The aim is to identify, among 14 crystals of space group C2/c that contain oxygen, one with a volume per atom of 14.9 Å³ within 0.3 Å³. The candidates are calculated one after the other with PBE+U in VASP.

Values of the mean atomic mass, known beforehand for every candidate, are collected in the following table.

| candidate | mean atomic mass (u) |
|---|---|
| Na2Li3VO5 | 17.98 |
| BaGa2Fe2O7 | 41.70 |
| SrNiGe2O6 | 38.76 |
| LiVSi2O6 | 21.00 |
| Co2S3O8 | 26.31 |
| Li2MnP2O7 | 20.23 |
| VTeO4F | 37.36 |
| Ca3CrPtO6 | 42.12 |
| KTlCoO2 | 66.88 |
| Rb3Mn2O2F7 | 37.95 |
| CrNiBi2O6 | 62.46 |
| Li2V4O9 | 24.11 |
| Sr2Cr2CdO7 | 41.97 |
| MnZnCrO4 | 33.76 |

The choice is guided by a trend seen in earlier results for crystals of space group C2/c that contain oxygen: among them, a higher mean atomic mass mostly goes with a larger volume per atom. For the first candidate, Sr2Cr2CdO7, the calculation gives 16.4 Å³. A crystal with a lower mean atomic mass is needed because the last value is too high. The choice falls on VTeO4F (mean atomic mass 37.36 u), which gives 15.2 Å³. This crystal is therefore the one that was sought, and the search ends.